We search 13 crystals of space group P2/m that contain selenium for one with a density of states near the Fermi level of 0.320 states/eV per atom to within 0.020 states/eV per atom, running PBE+D3(BJ) calculations in GPAW one candidate at a time. Earlier calculations give the volume per atom of each candidate, listed below.

```
candidate   volume per atom (Å³)
HfTaSe4                    22.38
VSbSe4                     22.45
TiSnSe4                    23.28
NbPtSe4                    21.27
TaGaSe4                    22.34
NbSbSe4                    24.02
HfVSe4                     21.46
ZrPtTe2Se2                 24.49
ZrSnSe4                    25.05
ZrSnSe2S2                  23.54
ZrTiSe4                    22.25
YNbSe4                     24.10
HfNbSe4                    22.18
```

For crystals of space group P2/m that contain selenium, earlier results suggest a simple guide: a larger volume per atom usually comes with a lower density of states near the Fermi level. We start with HfVSe4, whose density of states near the Fermi level comes out as 0.456 states/eV per atom. That is too high, so the next candidate should have a larger volume per atom: VSbSe4, with 22.45 Å³. It gives 0.598 states/eV per atom. The result for VSbSe4 moved away from the target, against the rule of thumb, so the volume per atom is not all that counts. The search goes on. With the result above the target, the next choice is ZrPtTe2Se2, which has a larger volume per atom of 24.49 Å³. Its result is 0.323 states/eV per atom. That matches the target of 0.320 states/eV per atom, so this is the crystal we were looking for, found after three runs.